### Selection among crystals of space group Pmc2_1 that contain nitrogen by lattice parameter c

The aim is to identify which of 14 crystals of space group Pmc2_1 that contain nitrogen has a lattice parameter c of 4.907 Å, within 0.030 Å. The lattice parameter c is calculated for one candidate at a time, using MACE-MPA-0 in MACE 0.3.16. The table below gives the known mean atomic mass of every candidate.

| candidate | mean atomic mass (u) |
|---|---|
| GaInN2 | 53 |
| AlCoNO | 29 |
| GaAl3N4 | 26 |
| SrTaNO2 | 63 |
| AlBPN | 21 |
| AlCdNO | 42 |
| AlBN2 | 16 |
| InBPN | 43 |
| GaBPN | 31 |
| Al2PN | 25 |
| ZnAlNO | 31 |
| MgAlNO | 20 |
| AlBAsN | 32 |
| GaAlN2 | 31 |

The selection of candidates is guided by earlier results for crystals of space group Pmc2_1 that contain nitrogen, in which a higher mean atomic mass mostly goes with a larger lattice parameter c.

For GaAl3N4, the first crystal considered, the calculation gives 5.100 Å. Being above the target, this result points to a crystal with a lower mean atomic mass. MgAlNO, whose mean atomic mass is 20 u, gives 4.931 Å. This is the crystal that was sought, and the search concludes here.